Which share of Ga replaced by In gives GaP (zinc blende) a mean nearest-neighbour distance of 2.56 Å, within 0.01 Å? Each run is an AM05 calculation in SIESTA 5.4.2. Calculations can be done at 0, 25, 50, 75 and 100 % only.

Starting at 50 %, the result is 2.43 Å.
Too low. One run does not show which way to go, so a second run is made at 0 %: 2.37 Å.
That went the wrong way. Trying 75 % instead gives 2.46 Å.
Continuing in the same direction to 100 % gives 2.56 Å.
That lies close enough to the target of 2.56 Å, and the search stops here after four runs.